Task: find the share of S replaced by Se that brings the band gap of CdS (zinc blende) to 1.000 eV (tolerance 0.030 eV). Method: PBEsol, program: Elk. The set of settings for which results can be obtained is limited to 0, 25, 50, 75 and 100 %.

The search begins at 50 %, where the value is 0.675 eV. The value lies below the target. With only one run, the direction is unknown, so 75 % is tried next. It yields 0.570 eV. The value moved away from the target. Turning to the other side, to 25 %, gives 0.831 eV. The last step went the right way but not far enough, so the next run is at 0 %, further on. It gives 0.998 eV. This meets the target: at 0 %, the value is 0.998 eV. The search took four runs.